Using the unnamed code with r2SCAN+D4, we calculate the minimum direct gap of 11 crystals of space group R-3m one by one until one comes to 1.355 eV, within 0.200 eV.

Below is the formation energy of each candidate, as obtained in earlier calculations.

```
candidate,formation energy (eV/atom)
LiAlO2,-3.0124
CdCl2,-1.4183
GaIn3Cd2O8,-1.7671
CsS2O6,-0.7570
NaAlO2,-2.8226
Sb2Te3,-0.1323
Zn2GaIn3O8,-1.8395
CsTe2O6,-1.3330
AlCuO2,-2.0462
Sb2Se3,-0.2686
LaCuO2,-2.5125
```

In earlier results for crystals of space group R-3m, the formation energy and the minimum direct gap mostly moved in opposite directions, with a higher formation energy matching a smaller minimum direct gap. This informs which candidate comes next.

The first result, for LiAlO2, is 7.705 eV. The result exceeds the target. We move to a higher formation energy and take Sb2Se3 (-0.2686 eV/atom), which yields 0.218 eV. A straight line through the last two results puts the target at a formation energy of about -0.6853 eV/atom. Of the remaining candidates, CsS2O6 comes nearest (-0.7570 eV/atom), and it gives 1.257 eV. That meets the target of 1.355 eV within the tolerance. The search ends here, after three runs.